The strain along [010] under uniaxial stress at which the density of TiAlBi2O6 (Amm2) comes to 8.183 g/cm³, within 0.008 g/cm³, is sought. Calculations were performed with PBEsol in VASP. No settings other than -2, -1, 0, +1 and +2 % were considered in the calculations.

The search is started at 0 %, where 8.260 g/cm³ is obtained. The next run used +2 %, which gave 8.184 g/cm³. This setting was chosen on the side indicated by physics, since stretching a crystal usually lowers its density and the preceding value was too high. The deviation from the target is within the tolerance. The search was therefore closed.